## Thickness of a film with (11-20) faces as a means of setting the mean nearest-neighbour distance of WN (WC type)

The question addressed here is what thickness of a film with (11-20) faces gives WN (WC type) a mean nearest-neighbour distance of 2.0574 Å, within 0.0030 Å. It is answered by a sequence of MACE-MPA-0 calculations in MACE 0.3.16. Calculations are available only at the following settings: 4.3, 5.7, 7.1 and 8.5 Å.

At 7.1 Å, the initial calculation yields 2.0894 Å. The result lies above the target. To establish the direction of the trend, a second run is performed at 8.5 Å, with the result 2.0986 Å. Since the value moved away from the target, the next setting, 5.7 Å, is chosen on the other side. The result is 2.0581 Å. This value meets the target of 2.0574 Å within the tolerance, which concludes the search.